This search looks for the pressure that gives TiO2 (I4_1/amd) a lattice parameter a of 3.755 Å. The tolerance is 0.002 Å. Each run uses PBEsol+U in Quantum ESPRESSO 7.5. Only 0, 4, 8 and 12 GPa can be used. Other settings are not available for runs.

A first calculation at 0 GPa gives 3.789 Å. The value so far is too high. It is known that pressure usually shortens the lattice parameters. The next setting is therefore 8 GPa. It gives 3.764 Å. A linear estimate from the last two runs points to about 10.9 GPa. The closest setting that can be used is 12 GPa. The result there is 3.754 Å. This is within the tolerance. The search ends.